# Matching a target density in ZrMn2Ru4Mo (R-3m) by varying the biaxial strain in the (0001) plane

The task is set for ZrMn2Ru4Mo (R-3m). At which biaxial strain in the (0001) plane does its density come to 9.96 g/cm³, within 0.02 g/cm³? Calculations with PBEsol in GPAW are used to answer this. Calculations can be carried out at -1.5, -0.75, 0, +0.75 and +1.5 %, and at no other settings.

A first run at 0 % gives 10.09 g/cm³. The present value is too high. The side to search is set by a known relation: stretching a crystal usually lowers its density. Accordingly +1.5 % is used. It yields 9.90 g/cm³.

By a linear estimate, about +1.03 % is needed. This is rounded to +0.75 %. There, 10.00 g/cm³ is obtained. The target of 9.96 g/cm³ is bracketed by +0.75 % and +1.5 %. These settings are neighbours, so nothing lies between them. Neither result is within the tolerance. +0.75 % gives the closest value, 10.00 g/cm³. The estimate from a straight line between the two is about +1.05 %.